## Search over share of In replaced by B for a target maximum zone-centre vibration frequency of InP (zinc blende)

At which share of In replaced by B does the maximum zone-centre vibration frequency of InP (zinc blende) reach 312.69 cm⁻¹, within 20.00 cm⁻¹? PBEsol calculations in VASP answer this. Calculations are available only at 0, 25, 50, 75 and 100 %.

Starting at 25 %, the run gives 542.98 cm⁻¹.

Above target, direction unknown: a run at 75 % gives 651.59 cm⁻¹.

Wrong direction: the next run is at 0 %, on the other side, giving 317.54 cm⁻¹.

The result meets the target of 312.69 cm⁻¹ within the tolerance. The search is complete.